The question is at which biaxial strain in the (0001) plane the minimum direct gap of Ga8Se5S3 (P3m1) reaches 2.215 eV. A tolerance of 0.040 eV is allowed. Calculations with HSE06@PBE in GPAW answer it. The geometry of each crystal was first relaxed with r2SCAN+D3(BJ). We can run the calculation at -1, 0, +1 and +2 %, and at no other setting.

The first run is at 0 %. It gives 1.984 eV. Too low. A single run cannot show the direction. The next run is at +1 %. It yields 1.727 eV.

Draw a straight line through the last two points. It meets the target near -0.9 %. At -1 %, the closest setting, we get 2.233 eV. The target of 2.215 eV is met within the tolerance. The search stops here.

Each run described above appears once in the next table. The rows follow the order of the calculations.

| strain (%) | minimum direct gap (eV) |
|---|---|
| 0 | 1.984 |
| 1 | 1.727 |
| -1 | 2.233 |